Screening crystals that contain cadmium for minimum direct gap

Which of 13 crystals that contain cadmium has a minimum direct gap of 2.7 eV, within 0.1 eV? The minimum direct gap is calculated with WC in FLEUR, one candidate at a time. Structures used here come from an earlier relaxation with PBE.

The mean atomic mass is already known for each candidate:

| candidate | structure | mean atomic mass (u) |
|---|---|---|
| Cd4SeS3 | Pmm2 | 78.1 |
| ZnCd3SeS3 | P3m1 | 72.2 |
| Zn5CdSe2S4 | P3m1 | 60.5 |
| Cd4Te3Se | P3m1 | 113.9 |
| AlInCdO4 | Imma | 45.5 |
| MgHf2CdO6 | R3 | 59.0 |
| ZnCd2Se3 | I-4m2 | 87.9 |
| Lu2CdS4 | spinel | 84.4 |
| MgCdTe2 | P-4m2 | 98.0 |
| CaCdF4 | P4/mmm | 38.1 |
| Sc2CdO4 | spinel | 38.0 |
| Sr3CdF8 | Pm-3m | 43.9 |
| MgCdSn2O6 | R3 | 47.0 |

Earlier data on crystals that contain cadmium show that the minimum direct gap is mostly smaller where the mean atomic mass is higher. This holds for crystals that contain cadmium and directs the search.

Zn5CdSe2S4 comes first and gives a minimum direct gap of 1.1 eV.

With the value too low, the next candidate is Sc2CdO4, with a lower mean atomic mass (38.0 u). It yields 2.7 eV.

The search ends with this crystal, which meets the target of 2.7 eV after two runs.